I now ask what pressure brings the lattice parameter a of SnSiO4 (Pmmm) to 2.930 Å, allowing a tolerance of 0.003 Å. To find out, I carried out a series of rigid-ion Morse calculations in LAMMPS. Calculations are available only at the following settings: 0, 5, 10 and 20 GPa.

At 20 GPa, the starting point, the result is 2.903 Å. It is known that pressure usually shortens the lattice parameters. With the current value too low, this points me towards 10 GPa, where the result is 2.931 Å. That is close enough to 2.930 Å, and the search is complete.